The aim is to find the biaxial strain in the (0001) plane that brings the strain normal to the plane of Sc2AlGaO6 (R3) to 1.62 % within 0.20 %. We calculate this with MACE-MPA-0 in MACE. We compute this quantity only at -3, -1.5, +1.5 and +3 %.

A first calculation at -1.5 % gives 1.13 %.
With the current value too low, we turn to -3 %, because a crystal that is stretched in a plane usually gets thinner across it. This run yields 2.30 %.
The results for -3 % and -1.5 % enclose the target of 1.62 %, but the available settings do not allow a closer approach. The nearest result comes from -1.5 % and equals 1.13 %. Linear interpolation gives an estimate of about -2.1 % for the target.